Among 8 crystals of space group P6_3mc that contain sulfur, a crystal with a minimum direct gap of 3.331 eV within 0.080 eV is sought. The minimum direct gap is calculated for one candidate at a time, with G0W0@PBE in VASP. The geometries used here were obtained from an earlier relaxation with PBEsol. Values of mean atomic mass, already known, are tabulated for the candidates below.

<table>
<tr><th>candidate</th><th>mean atomic mass (u)</th></tr>
<tr><td>CuCSN</td><td>30.41</td></tr>
<tr><td>ZnHgS2</td><td>82.52</td></tr>
<tr><td>LiCSN</td><td>16.25</td></tr>
<tr><td>CdZnS2</td><td>60.48</td></tr>
<tr><td>MgHgS2</td><td>72.25</td></tr>
<tr><td>AuCSN</td><td>63.76</td></tr>
<tr><td>ZnS</td><td>48.72</td></tr>
<tr><td>CdS</td><td>72.23</td></tr>
</table>

For crystals of space group P6_3mc that contain sulfur, earlier results indicate that the minimum direct gap is mostly smaller where the mean atomic mass is higher. Candidates are chosen accordingly.

The minimum direct gap of AuCSN, taken first, comes out as 1.904 eV. With the result too low, ZnS is calculated next, as its mean atomic mass of 48.72 u is lower. The value obtained is 3.379 eV. This is the crystal that was looked for. The search is concluded after two runs.